For LiInPI (R3m), the pressure required to bring the minimum direct gap to 1.57 eV, within 0.01 eV, was established by a series of HSE06@PBE calculations with GPAW. The structures used here were obtained from a preceding relaxation with PBEsol. Runs can be performed only at the settings 0, 0.5, 1 and 2 GPa, and no intermediate values are accessible.

The first calculation, performed at 0 GPa, yielded 1.69 eV.

The first run sat at the edge of the available settings and exceeded the target. The search therefore moved inward to 1 GPa, where the result was 1.62 eV.

From a straight line through the two most recent points, the target is expected at about 1.71 GPa. The run at 2 GPa, the nearest available setting, yielded 1.57 eV.

Agreement within the tolerance was thereby reached after three runs, and the search was ended.